# A crystal with the target electron affinity among sheets that contain sulfur

I looked for a crystal among 15 sheets that contain sulfur whose electron affinity is 3.873 eV, allowing 0.070 eV either way, using HSEsol in VASP on one candidate at a time. Before these calculations I relaxed the structures with PBE+D3(BJ). Earlier calculations give the following band gap for the candidates:

```
candidate,form,band gap (eV)
ZrHfS4,single layer,1.83
ScBiS3,single layer,2.78
WMoS4,3 layers,1.61
ScInS3,single layer,1.46
TaReS4,single layer,1.90
MoS2,single layer,2.41
Al2SeS,single layer,2.77
InS,2 layers,2.21
ZrSnS4,2 layers,0.92
Sb2S3,single layer,1.14
PtS2,single layer,2.69
WSeS,4 layers,1.32
GaInS2,2 layers,2.41
Bi2S2O,2 layers,0.88
BiSbS3,2 layers,1.34
```

In earlier results for sheets that contain sulfur, the band gap and the electron affinity mostly move in opposite directions, with a larger band gap usually meaning a smaller electron affinity. This guides my choice.

I start with TaReS4, which gives 4.681 eV.

The result is too high. Next is Al2SeS, whose band gap is larger at 2.77 eV, and it gives 3.880 eV.

So this is the one, found after two runs.